We look for the pressure that brings the minimum direct gap of BaClF (P4/nmm) to 5.230 eV, with a tolerance of 0.020 eV. Each run uses optB88-vdW in CP2K. Before these calculations, another method, PBEsol, relaxed the structures. Only the settings 0, 1.5, 3 and 6 GPa are available for runs.

The search begins at 0 GPa, which gives 5.388 eV. The first value is too high, and the setting behind it already lies at the edge of the range. The remaining candidates all lie on one side, and 1.5 GPa comes next. It yields 5.340 eV. The last two runs, joined by a straight line, suggest about 4.9 GPa. The closest available choice is 6 GPa, and it yields 5.188 eV. With the target bracketed by 1.5 GPa and 6 GPa, you choose 3 GPa between them and obtain 5.290 eV. None of the available settings works. The results for 3 GPa and 6 GPa enclose the target of 5.230 eV, and both lie outside the tolerance. Of the two, 6 GPa comes closest with 5.188 eV. A linear estimate places the target at about 4.8 GPa.